The question was at which biaxial strain in the (10-10) plane the density of Ba3Nb2SnO9 (P-3m1) would come to 6.58 g/cm³, with a tolerance of 0.01 g/cm³. Calculations with SevenNet-0 in SevenNet were used to answer it. Calculations were possible only at -2, -1, 0 and +1 %, so the search was restricted to these settings.

The search began with a run at 0 % and a result of 6.50 g/cm³.

The result was too low, and it is known that stretching a crystal usually lowers its density. The search therefore moved to -1 %, which gave 6.58 g/cm³. This met the requirement, and no further runs were made.